Screening crystals that contain nitrogen by effective hole mass

The aim is to find, among 9 crystals that contain nitrogen, one with an effective hole mass of 0.35 mₑ, within 0.03 mₑ. Candidates are calculated one by one with rev-vdW-DF2 in CP2K 2026.2. Structures had been relaxed with PBE before these calculations. Each candidate's band gap is already known from earlier calculations, as listed below.

```
candidate          band gap (eV)
ZnGeN2 (Pna2_1)              1.7
ZnSiN2 (Pna2_1)              3.2
InBN2 (P3m1)                 0.8
AlGa2BN4 (Cm)                2.6
Y4Sc2AlInN8 (P1)             1.0
ScBN2 (Pna2_1)               1.8
Al2Ga2As3N (C2)              0.3
Sc3Al4InN8 (R-3m)            1.4
Al3GaAs3N (Cm)               0.6
```

Among crystals that contain nitrogen, a larger band gap has mostly gone with a larger effective hole mass in earlier results. The choice follows this trend. Starting with Al3GaAs3N gives 0.22 mₑ. The result falls short of the target, so a crystal with a larger band gap follows. Y4Sc2AlInN8, with 1.0 eV, gives 0.75 mₑ. A straight line through the last two results puts the target at a band gap of about 0.7 eV. InBN2 comes nearest among those left, at 0.8 eV, and gives 0.34 mₑ. A match. Search finished after three runs.